### Among bismuth-doped crystals: a crystal with a specified substitution energy

One candidate at a time, the substitution energy of 11 bismuth-doped crystals is calculated with PET-MAD-S 1.6 in UPET until one comes to 0.902 eV within 0.200 eV. For each candidate, the change in volume per atom from earlier calculations is as follows.

```
candidate  crystal structure                      defect  change in volume (%)
BaAu2SnS4             C222_1  Bi-doped, cell of 32 atoms                  0.59
Ta3CN2                   R32  Bi-doped, cell of 24 atoms                  3.65
Co4SiGe3                  R3  Bi-doped, cell of 32 atoms                  4.86
Si9Ge                    I-4  Bi-doped, cell of 40 atoms                  1.55
Si2GeN4                 Imma  Bi-doped, cell of 28 atoms                  5.00
NaAlGe                P4/nmm  Bi-doped, cell of 24 atoms                  4.08
CdPbTeS                  R3m  Bi-doped, cell of 28 atoms                  0.19
CuAuSn2                P-6m2  Bi-doped, cell of 32 atoms                  0.84
Cu2SiS3                   Cc  Bi-doped, cell of 36 atoms                  3.63
SnPb2TeS2               P3m1  Bi-doped, cell of 24 atoms                  2.88
Au2Pb            cubic Laves  Bi-doped, cell of 24 atoms                 -0.01
```

In bismuth-doped crystals, as earlier results show, a higher substitution energy mostly accompanies a larger change in volume per atom. The search uses this as a guide.

A first calculation, for Bi-doped Au2Pb, gives 0.141 eV.

As the value is below the target, Bi-doped BaAu2SnS4 is chosen next for its larger change in volume per atom of 0.59 %. It yields 1.114 eV.

The straight line through the two latest results meets the target at a change in volume per atom near 0.46 %. The next candidate, Bi-doped CdPbTeS (0.19 %), returns 0.682 eV.

Search closed without a match. On the results so far and the rule guiding the search, the wanted crystal should have a change in volume per atom between 0.19 % and 0.59 %, but none of the untried candidates falls within that range. The nearest result was that of Bi-doped BaAu2SnS4, at 1.114 eV.